**Adjusting the strain along [100] under uniaxial stress to give Ag12Sn3Sb (Pmm2) a chosen density**

Here I looked for the strain along [100] under uniaxial stress that gives Ag12Sn3Sb (Pmm2) a density of 9.722 g/cm³, allowing a deviation of 0.004 g/cm³. All runs used r2SCAN in VASP. One thing to be aware of is that the setting cannot be varied freely. Runs are possible at -4.5, -3, -1.5 and 0 % and at no other values.

At 0 %, the starting point, the result is 9.687 g/cm³. The current result is too low, and stretching a crystal usually lowers its density. Putting those two together, the next setting to try was -1.5 %. It gave 9.720 g/cm³. That is within the tolerance, so the search stops here.